The aim here is to find the pressure that gives NiSi (Pnma) a volume per atom of 11.95 Å³, within 0.03 Å³. All runs use r2SCAN, in GPAW 26.7.0. Values can be obtained at 0, 3, 6 and 12 GPa, but not in between.

A first run is made at 6 GPa. The result is 11.60 Å³. The next run uses 3 GPa and gives 11.77 Å³. This choice follows from the last result, which was too low, and from the fact that pressure lowers the volume per atom. By a linear estimate from the last two runs, the target lies at about -0.2 GPa. The next run is at 0 GPa, the closest setting. It gives 11.96 Å³. That is within the tolerance, so no further run is needed.

Every run described so far appears in the table below, in the order in which it was done.

| pressure (GPa) | volume per atom (Å³) |
|---|---|
| 6 | 11.60 |
| 3 | 11.77 |
| 0 | 11.96 |